Using VASP 6.6.1 at the PBE level, we searched for the biaxial strain in the (010) plane giving VWSi2 (Pmm2) a density of 8.377 g/cm³, within 0.010 g/cm³. The settings open to us are limited to 0, +1.2, +2.4 and +3.6 %.

At +3.6 % the result is 8.282 g/cm³.

Stretching a crystal usually lowers its density, as is well established. With the value too low, the search moves to +1.2 % and obtains 8.460 g/cm³.

From the last two runs, a linear estimate gives roughly +2.3 %. The run at +2.4 %, the closest available, yields 8.378 g/cm³.

Close enough to 8.377 g/cm³, so the search is complete.